**Biaxial strain in the (0001) plane required for a target volume per atom in Te (P3_121)**

This section determines the biaxial strain in the (0001) plane for which Te (P3_121) has a volume per atom of 34.48 Å³, with a tolerance of 0.05 Å³. The calculations were done with GPAW 26.7.0 at the PBE level. Runs are limited to -1, -0.5, 0, +0.5 and +1 %.

At +1 %, the calculated value is 35.16 Å³. The current result is too high. Since stretching a crystal usually gives it more volume, the next run uses +0.5 %, on the side this indicates. It gives 34.92 Å³. A straight line through the last two runs reaches the target at about -0.42 %. The nearest available setting is -0.5 %, which gives 34.45 Å³. This meets the target of 34.48 Å³ within the tolerance, and the search stops here.